**Choosing the share of Cu replaced by Au that gives LaCu5 (P6/mmm) a wanted lattice parameter c**

At which share of Cu replaced by Au does the lattice parameter c of LaCu5 (P6/mmm) come to 4.0724 Å, within 0.0020 Å? This is answered with calculations in VASP, using PBEsol. Runs can be carried out at 0, 3.33, 6.67 and 10 % and at no other settings.

The first setting tried is 0 %. The calculation gives 4.0577 Å.

The first run was made at a setting at one end of the range, and its value was too low, so only settings on one side remain. The next run therefore uses 6.67 %, which gives 4.0726 Å. The target of 4.0724 Å is met at 6.67 %, with 4.0726 Å.